### NiRuWMo (Pmm2): finding the strain along [010] under uniaxial stress that gives a chosen mean nearest-neighbour distance

For NiRuWMo (Pmm2), the mean nearest-neighbour distance depends on the strain along [010] under uniaxial stress. Runs with r2SCAN in VASP are used to find where it equals 2.634 Å, within 0.001 Å. Runs are possible at -1.6, -0.8, 0, +0.8 and +1.6 % and at no other setting.

Starting at 0 %, we obtain 2.649 Å. The value so far is too high. It is known that stretching a crystal usually moves its atoms apart. The next setting is therefore -1.6 %, on the side this points to. It gives 2.634 Å. This value is close enough to the target of 2.634 Å. No further run is needed.